The question is at which strain along [111] under uniaxial stress the density of MnFe (CsCl type) reaches 8.411 g/cm³, within 0.020 g/cm³. Calculations with MACE-MPA-0 in MACE answer it. The available runs are limited to -3, -1.5, 0, +1.5 and +3 %.

At 0 %, the first run gives 8.292 g/cm³. The next run uses -3 % and gives 8.538 g/cm³. This choice follows from the last result, which was too low, and from the fact that stretching a crystal usually lowers its density.

A straight line through the last two points crosses the target at about -1.5 %. The run at -1.5 %, the nearest setting, gives 8.415 g/cm³. This meets the target of 8.411 g/cm³ within the tolerance. The search is complete.